## Finding the biaxial strain in the (001) plane that sets the electronic permittivity of Cs2IBrO6 (Cm)

This search determines the biaxial strain in the (001) plane that brings the electronic permittivity of Cs2IBrO6 (Cm) to 3.465 (tolerance 0.010). Each run is a PBEsol calculation in VASP. Runs are available only at -3, -2, -1 and 0 %.

The first run, at −2 %, gives 3.440.

This is too low, and one run does not show which way to go, so a second run is made at 0 %. It gives 3.339.

Since the value moved away from the target, −3 % on the other side comes next and yields 3.499.

The available settings do not reach 3.465 within the tolerance. It lies between the results for −3 % and −2 %, which are neighbours. −2 % is nearest, with 3.440. By linear interpolation, the target corresponds to about −2.4 %.